# Target volume per atom of CN (Pnnm) and the corresponding share of C replaced by Si

The question is at which share of C replaced by Si the volume per atom of CN (Pnnm) comes to 8.7 Å³, within 0.3 Å³. It was answered by calculations with PBEsol using the unnamed code. Calculations can be performed only at the following settings: 0, 25, 50, 75 and 100 %.

Initially, a value of 12.5 Å³ was obtained at 100 %. Since the first run, at the outermost setting, gave too high a value, only one direction was left open. Accordingly, 50 % was examined next, and 8.9 Å³ was obtained. The target of 8.7 Å³ was thus met within the tolerance, and no further runs were made.